# Finding a wanted minimum direct gap among crystals of four elements

The task is to identify, from 14 crystals of four elements, a crystal whose minimum direct gap equals 2.1 eV within 0.1 eV. I proceed candidate by candidate, calculating the minimum direct gap with LDA in GPAW. The geometries come from an earlier relaxation with r2SCAN.

The table below gives the mean atomic mass of every candidate, which was known before the search began.

```
candidate,structure,mean atomic mass (u)
ZnCd3Se2S2,Cm,78.08
ZrHfTi2O8,Pm,41.12
AlIn2SbP2,Imm2,73.39
ZnCd2Se2S,Cm,80.03
Zn2BeHg3S6,Cm,77.83
AlGaCdTe4,I-4,102.79
SrZr2PbO6,P4/mmm,57.33
ZnCd2HgS4,Pm,77.38
Mg2CdSeS2,Cmc2_1,50.69
Sr2LaNbO6,Fm-3m,50.30
LuYSi2O7,C2/c,39.28
Zr2HfPb3O9,P3m1,75.10
ZrTi2GeO8,Cm,32.30
LaLuAl2O6,P2_1/c,46.38
```

To choose among the candidates, I rely on a trend seen in earlier results for crystals of four elements: where the mean atomic mass is higher, the minimum direct gap is mostly smaller. I began with ZnCd2HgS4, for which the minimum direct gap comes out as 0.5 eV. As the value is too low, I went on to Mg2CdSeS2, whose mean atomic mass of 50.69 u is lower. The calculation gives 2.1 eV. With this, I have found the crystal sought. The search took two runs.